To find which of 8 crystals of space group P4/mmm reaches a density of 17.098 g/cm³ within 0.500 g/cm³, the density is calculated for one candidate after another with PBE in VASP. Each candidate's mean atomic mass is available in advance, as listed here.

```
candidate  mean atomic mass (u)
ZnAl3Pt12                   155
SrGaNO2                      41
Al3Ni2                       40
MnAl2Ni                      42
Zr2TiTaN4                    58
Lu2Ga8Co                     88
ZnInPt6                     169
NbIr                        143
```

Among crystals of space group P4/mmm, a higher mean atomic mass mostly goes with a higher density, according to earlier results. The search uses this. For Lu2Ga8Co, the first candidate, the density comes out as 8.255 g/cm³. The value is below the target, so ZnInPt6 comes next. Its mean atomic mass, 169 u, is higher, and its result is 17.650 g/cm³. From the last two points, a linear estimate points to a mean atomic mass of roughly 164 u. ZnAl3Pt12, with 155 u, is the nearest candidate left. Its result is 17.135 g/cm³. It matches the target of 17.098 g/cm³. Search complete after three runs.